# A screen of crystals of space group I-4m2 that contain oxygen for a chosen maximum zone-centre phonon frequency without LO shift

Among 13 crystals of space group I-4m2 that contain oxygen, we look for a maximum zone-centre phonon frequency without LO shift of 742 cm⁻¹, give or take 20 cm⁻¹. The candidates are calculated one after another using PBE in VASP 6.6.1.

For each candidate, the bulk modulus is known from earlier calculations and appears below.

```
candidate  bulk modulus (GPa)
TiSnO4                  166.2
YNbSi2O8                191.0
ZrHfGe2O8               194.4
ZrGeO4                  165.8
GeSnO4                  148.0
HfGeO4                  172.3
LuNbSi2O8               196.7
ScNbSi2O8               207.3
LuTaO4                  167.9
ZrHfO4                  178.9
Li2LuInO4                92.3
YTaSi2O8                199.7
LaTi2TaO8               169.2
```

For crystals of space group I-4m2 that contain oxygen, earlier results suggest a simple guide: a higher bulk modulus usually comes with a higher maximum zone-centre phonon frequency without LO shift. Our first calculation is for LuNbSi2O8, and it gives a maximum zone-centre phonon frequency without LO shift of 1026 cm⁻¹. With the result above the target, the next choice is GeSnO4, which has a lower bulk modulus of 148.0 GPa. Its result is 753 cm⁻¹. That meets the target of 742 cm⁻¹, and this crystal is the one we were after.